This search finds the biaxial strain in the (0001) plane for which the density of Te (P3_121) equals 6.341 g/cm³ within 0.010 g/cm³. Calculations: PBE+D3, SIESTA. The search is limited to -2.4, -1.6, -0.8 and 0 %. Runs at other settings are not possible.

Starting at -1.6 % yields 6.416 g/cm³. The value so far is too high. Since stretching a crystal usually lowers its density, the next setting is -0.8 %. It gives 6.341 g/cm³. The result meets the tolerance. We stop here.